**Screening crystals of four elements by mean nearest-neighbour distance**

Here the question is which of 13 crystals of four elements has a mean nearest-neighbour distance of 2.20 Å, within 0.05 Å. To answer it, I calculate the mean nearest-neighbour distance with PBE in GPAW, one crystal at a time. As a guide, here is the known mean atomic mass of each candidate.

```
candidate            mean atomic mass (u)
Zr2HfTaGe4 (Pmmm)                   104.1
CoNiPdPt (P4mm)                     104.8
CsRbSn2Br6 (P4/mmm)                  93.5
Ba2CaHf3O9 (Amm2)                    66.3
Zr3Co2WSi3 (Amm2)                    73.3
Co2NiPdO4 (P2/m)                     43.4
AuSn2PO6 (Pmm2)                      56.1
HfAl2CdO6 (P-3m1)                    44.1
K4AgAuAs2 (C2/m)                     76.4
YPbPTe (P4/mmm)                     113.7
Si6Ge5Sn2C3 (C2)                     50.3
LaCoSO2 (Pmm2)                       52.4
CsRb3Br2F2 (I4/mmm)                  73.4
```

Earlier results for crystals of four elements show that those with a higher mean atomic mass mostly have a larger mean nearest-neighbour distance. I use this to guide my choice.

For K4AgAuAs2, the first crystal I calculate, the result is 2.98 Å. Too high, so the next candidate should have a lower mean atomic mass. I pick Co2NiPdO4, with 43.4 u, which gives 1.89 Å. A straight line through the last two results puts the target at a mean atomic mass of about 52.8 u. Of the crystals left, LaCoSO2 comes nearest, with 52.4 u, and it gives 2.10 Å. The linear estimate from the last two results is a mean atomic mass of about 56.7 u. Among the remaining crystals, AuSn2PO6 with 56.1 u is nearest, and its result is 1.92 Å. The result for AuSn2PO6 moved away from the target, against the rule of thumb, so the mean atomic mass is not all that counts. I carry on with the search. Since the value is too low, I choose a crystal with a higher mean atomic mass, namely Ba2CaHf3O9 at 66.3 u. Its result is 2.21 Å. So this is the crystal the search was after, and I stop here.